Calculations with SevenNet-l3i5, performed in SevenNet, were used to establish at which biaxial strain in the (001) plane the volume per atom of Ti7NiSi8 (Cm) came to 14.26 Å³ within a tolerance of 0.02 Å³. No settings other than -4.5, -3, -1.5 and 0 % could be used for the runs.

At 0 %, the initial calculation yielded 14.69 Å³. The current value was too high, and because stretching a crystal usually gives it more volume, the search turned to the side this implied. At -1.5 % the result was 14.54 Å³.

The last two results, joined by a straight line, pointed to roughly -4.3 %. Since -4.5 % was the nearest available setting, the run was made there, giving 14.25 Å³. This met the target of 14.26 Å³ within the tolerance, and no further runs were made.